### Band gap of crystals that contain silicon: selection of a candidate

This section searches 11 crystals that contain silicon for a band gap of 3.616 eV, with a tolerance of 0.100 eV. The band gap of each candidate is computed in turn with Quantum ESPRESSO at the PBE level. Values of the mean nearest-neighbour distance from earlier calculations are available for the candidates and are summarised below.

```
candidate    structure  mean nearest-neighbour distance (Å)
Zr3CoNi2Si3       P3m1                                2.477
ZnSiO3             R-3                                1.833
Si3Ge5Sn2          R3m                                2.487
TaSiC2          P6_3mc                                1.969
Na4SiO4            P-1                                1.966
Zr2Si3GeN8        C2/m                                1.890
HfSiC2             R3m                                1.978
Ti5SiN8            I-4                                1.858
Ti2VSi5Ge         I4mm                                2.627
LuTaSi2O8        I-4m2                                1.719
V6SiSn            Pm-3                                2.371
```

For crystals that contain silicon, earlier results indicate that the band gap is mostly smaller when the mean nearest-neighbour distance is larger. This rule guided the next choice.

The first calculation is for TaSiC2 and gives 0.000 eV.

Too low a value calls for a smaller mean nearest-neighbour distance. The next candidate, LuTaSi2O8 with 1.719 Å, gives 3.518 eV.

This crystal is therefore the one that was looked for.